For Zr2Hf2TiN5 (Immm), the biaxial strain in the (010) plane is adjusted until the volume per atom comes to 11.02 Å³, within 0.03 Å³. The volume per atom is calculated with PET-OMat-S in UPET. Runs are available only at -3, -2, -1 and 0 %.

The first setting is -1 %. It gives 11.34 Å³.

So far the result is too high. Because stretching a crystal usually gives it more volume, the search moved to -2 %. That run gave 11.17 Å³.

A straight line through the last two runs reaches the target at about -2.9 %. The nearest available setting is -3 %. It gives 11.00 Å³.

No further runs are needed. The tolerance is met.